Step by step: setting the volume per atom of BeNi (CsCl type) with the biaxial strain in the (001) plane

We look for the biaxial strain in the (001) plane at which BeNi (CsCl type) has a volume per atom of 8.746 Å³. A result within 0.008 Å³ of this counts as a match. All runs use PBEsol in VASP. It helps to know from the start that runs are possible only at -1.6, -0.8, 0, +0.8 and +1.6 % and at no setting in between.

As a starting point we choose −0.8 %, and the calculation gives 8.594 Å³.

Let us use what we know from physics. The current value is too low, and stretching a crystal usually gives it more volume. That points us toward 0 %, and the calculation gives 8.623 Å³.

The value moved toward the target without reaching it. The next run goes further, to +0.8 %, and gives 8.667 Å³.

If we draw a straight line through the last two results, it meets the target at roughly +2.24 %. We take the closest available setting, +1.6 %, and get 8.743 Å³.

This is close enough to the target of 8.746 Å³, so the search ends after four runs.